Calculations with GPAW, using HSE06@PBE, are performed candidate by candidate in order to find which of 14 crystals that contain zinc has a band gap of 3.765 eV, within 0.100 eV. The geometries used here are those obtained from an earlier relaxation with r2SCAN. The table below gives the mean atomic mass of each candidate, which is known in advance.

| candidate | structure | mean atomic mass (u) |
|---|---|---|
| ZnGe2O5 | P-1 | 36 |
| Zn2SiSnN4 | Pc | 42 |
| Mg4ZnCdTe6 | Cm | 87 |
| Zn3CdTe2Se2 | Cmm2 | 90 |
| Mg3Zn2CdO6 | Cm | 34 |
| Na6ZnSe2S2 | Cmc2_1 | 39 |
| RbZn2BBr2O3 | R32 | 48 |
| Zn2CdSeS2 | I-4m2 | 64 |
| Zn2Pb6Se5S3 | Pm | 117 |
| MgZn2Te3 | Imm2 | 90 |
| ZnCdSe2 | Pmc2_1 | 84 |
| Zn2SnTe2Se | Cm | 97 |
| Ca3ZnO4 | Imm2 | 31 |
| SrZn2N2 | P-3m1 | 49 |

The choice is guided by earlier results for crystals that contain zinc, in which the band gap is mostly smaller where the mean atomic mass is higher.

1. Starting with Mg4ZnCdTe6, one obtains a band gap of 2.557 eV.
2. As the result falls short of the target, the next candidate should have a lower mean atomic mass. Zn2CdSeS2, with 64 u, yields 2.300 eV.
3. Contrary to the rule of thumb, Zn2CdSeS2 has moved away from the target, and so the mean atomic mass cannot be the only factor. We carry on with the remaining candidates. As the result falls short of the target, the next candidate should have a lower mean atomic mass. Mg3Zn2CdO6, with 34 u, yields 3.123 eV.
4. This is too low, so a crystal with a lower mean atomic mass is taken next: Ca3ZnO4, whose mean atomic mass is 31 u. It gives 3.749 eV.

As the value lies within the tolerance of the target, this crystal is the one sought, found after four runs.